Tuning the Fermi velocity of ScTe (NiAs type) by strain along [0001] under uniaxial stress

We looked for the strain along [0001] under uniaxial stress at which the Fermi velocity of ScTe (NiAs type) comes to 3.611 ×10⁵ m/s, allowing a tolerance of 0.006 ×10⁵ m/s. Each run used PBEsol in CP2K. Bear in mind that we can only look at -2.4, -1.2, 0, +1.2 and +2.4 %, since those are the settings for which runs can be done here.

Starting from 0 %, the first result is 3.566 ×10⁵ m/s.

Too low so far, and one point is not enough to choose a direction. The second run, at +1.2 %, gives 3.508 ×10⁵ m/s.

From the last two runs, a linear estimate places the target at about −0.9 %. At −1.2 %, the closest available setting, the result is 3.600 ×10⁵ m/s.

Still short of the target, though in the right direction. A run further along, at −2.4 %, yields 3.614 ×10⁵ m/s.

The search is finished: the result lies within the tolerance, reached in four runs.

By interpolation between the runs, the value would equal 3.611 ×10⁵ m/s at roughly −2.14 %.